**Target formation energy of CdSeO3 (Pnma): search over share of Cd replaced by Zn**

The formation energy of CdSeO3 (Pnma) is to reach −1.0878 eV/atom, within 0.0030 eV/atom, by choice of the share of Cd replaced by Zn. Runs use PBEsol in Quantum ESPRESSO 7.5. Runs are possible only at the following settings: 0, 25, 50, 75 and 100 %.

At 50 % the result is −1.0772 eV/atom. The result lies above the target, and a single run gives no direction. The run at 25 % gives −1.0595 eV/atom.

A straight line through the last two runs reaches the target at about 65 %. The nearest available setting, 75 %, gives −1.0892 eV/atom. That is close enough to the target, so the search stops here.